# Finding the biaxial strain in the (0001) plane at which NbMo3Se4S4 (P3m1) reaches a target mean nearest-neighbour distance

For NbMo3Se4S4 (P3m1), the biaxial strain in the (0001) plane giving a mean nearest-neighbour distance of 2.4940 Å within 0.0020 Å is located with PBE+D3(BJ) calculations in VASP. The accessible settings are limited to 0, +1.5, +3 and +4.5 %.

At 0 %, the first run yields 2.4712 Å.

The current value is too low, and stretching a crystal usually moves its atoms apart. Accordingly, +1.5 % is tried next and yields 2.4816 Å.

A linear estimate from the last two runs puts the target at about +3.3 %. The nearest setting available is +3 %, which gives 2.4931 Å.

The result matches the target of 2.4940 Å within tolerance, and no further runs are needed.